# Which of the crystals that contain tin has the wanted mean nearest-neighbour distance

Among 9 crystals that contain tin, which one has a mean nearest-neighbour distance of 3.2425 Å, within 0.0300 Å? Calculations with PET-MAD-S 1.6 in UPET check one candidate at a time.

The table below gives the known mean atomic mass of each candidate.

```
candidate          mean atomic mass (u)
Si6Ge7Sn (R3m)                     56.8
Sc2SnSe4 (I-4m2)                   74.9
Ni3Sn2S2 (R-3m)                    68.2
GeSn4C (Imm2)                      93.2
CsSnI2Br (Pmmm)                   117.1
SiSnC2 (I-42d)                     42.7
Hf3Sn3N8 (R-3m)                    71.7
Sn3N4 (P6_3/m)                     58.9
BaSrSn2Se6 (Imm2)                  93.6
```

Earlier results for crystals that contain tin help here. In these, the mean nearest-neighbour distance is mostly larger when the mean atomic mass is higher.

Start with Si6Ge7Sn. The result is 2.4137 Å. The value is too low. A higher mean atomic mass should help, so we try GeSn4C (93.2 u). It gives 2.4921 Å. Too low. Next is CsSnI2Br, whose mean atomic mass is higher (117.1 u). The result is 3.2584 Å. The result meets 3.2425 Å. This is the crystal we sought, found after three runs.